### Search among crystals of four elements by minimum direct gap

Calculations with PBE in VASP 6.6.1 are made, candidate by candidate, to find which of 9 crystals of four elements reaches a minimum direct gap of 4.804 eV within 0.080 eV. The geometries used here were obtained from an earlier relaxation with LDA. Known values of mean atomic mass for all candidates are given in the following table.

```
candidate,structure,mean atomic mass (u)
Cs2Al2Br3F3,R3m,62
Li2Bi2Se3S,Imm2,88
SiSnPbO6,P2,50
Cd4HgSeS4,I-4m2,86
CdBiClO2,Cmcm,78
Hf2SiGeO8,I-4,49
TaSn2BiO6,I4/m,72
SiGeSn2O8,I-4,39
Cs2CdPbBr6,Pmm2,106
```

Earlier results for crystals of four elements show that those with a higher mean atomic mass mostly have a smaller minimum direct gap. For crystals of four elements, this is used to guide the choice. The search starts with Li2Bi2Se3S, which gives 0.681 eV. As the last value lies below the target, Hf2SiGeO8, with a lower mean atomic mass of 49 u, follows. It yields 4.771 eV. This result is close enough to 4.804 eV, and the crystal is taken as the one sought. In total, two runs were made.